# Screening crystals that contain indium for a given band gap

Which of 15 crystals that contain indium has a band gap of 0.618 eV, within 0.060 eV? The band gap is calculated for one candidate at a time, with PBEsol in the unnamed code. The following table shows the volume per atom for each candidate, taken from earlier calculations.

| candidate | structure | volume per atom (Å³) |
|---|---|---|
| In4GeSb2Se | I-42m | 32.0 |
| AlGa2In2P5 | Cm | 22.2 |
| AlInCdO4 | R3m | 12.2 |
| GaInAsP | Pmc2_1 | 23.9 |
| AlInSn4As2 | P-6m2 | 24.7 |
| In2CuRh | P4/mmm | 16.3 |
| Al2In3SbP4 | Cm | 24.9 |
| Ga3InAs4 | P3m1 | 24.0 |
| ScGa2InO6 | Imm2 | 11.3 |
| Y4AlGaIn4N10 | Pm | 12.5 |
| AlGa2In3As3P3 | Cm | 24.0 |
| Y3AlGa2In2N8 | Cm | 12.0 |
| Y2Sc2In3N7 | Imm2 | 12.7 |
| AlGa2In3P6 | Cm | 22.7 |
| In7Sb2As4P | R3m | 29.6 |

Earlier results for crystals that contain indium suggest a rule. A larger volume per atom mostly comes with a smaller band gap. Candidates were chosen with this in mind. AlInSn4As2 is calculated first. Its band gap comes out as 0.000 eV. This lies below the target. A smaller volume per atom is needed. In2CuRh has 16.3 Å³ and gives 0.000 eV. The result is below the target. So the next candidate has a smaller volume per atom: ScGa2InO6, at 11.3 Å³. It gives 2.303 eV. From the last two results, a linear estimate gives a volume per atom of about 15.0 Å³. The next candidate is Y2Sc2In3N7, with 12.7 Å³. It gives 1.169 eV. Of the values computed in four runs, the one for Y2Sc2In3N7 (1.169 eV) came closest. By those results and the search rule, the wanted crystal should have a volume per atom between 12.7 Å³ and 16.3 Å³. No untried candidate falls there, so the search ends without a result.